This search looks for a density of 4.10 g/cm³, within 0.20 g/cm³, among 15 crystals that contain gallium, calculating one candidate at a time with PET-OMat-S in UPET 0.3.1. Known mean atomic masses of the candidates:

```
candidate,mean atomic mass (u)
AlGaIn2As2N2 (Pmm2),63
AlGa3AsP3 (Amm2),50
Mn3Ga (Pm-3n),59
Sc2Ga3InN6 (R3),41
Al3GaBAs5 (R3m),54
YGaN2 (Pmc2_1),47
GaAgHg2Se4 (I-42m),112
Ga2In3BN6 (Cm),48
Ga2Sb2Te4SeS (Imm2),100
GaIn2Te3 (C2/m),114
LaYGa4Pt4 (P4mm),129
AlGa3In2P6 (Pm),54
AlGa6Sb4As3 (R3m),83
AlGa2AsN4 (P-42m),37
Ga3AlAs4 (I-42m),67
```

In earlier results for crystals that contain gallium, those with a higher mean atomic mass mostly have a higher density. The choice of candidate follows this trend. The search starts with GaAgHg2Se4, which gives 6.57 g/cm³. This is too high, so the next candidate has a lower mean atomic mass: Ga3AlAs4, at 67 u. It gives 4.68 g/cm³. The value exceeds the target, which points to a lower mean atomic mass. Al3GaBAs5, with 54 u, gives 4.10 g/cm³. This is the crystal the search was looking for.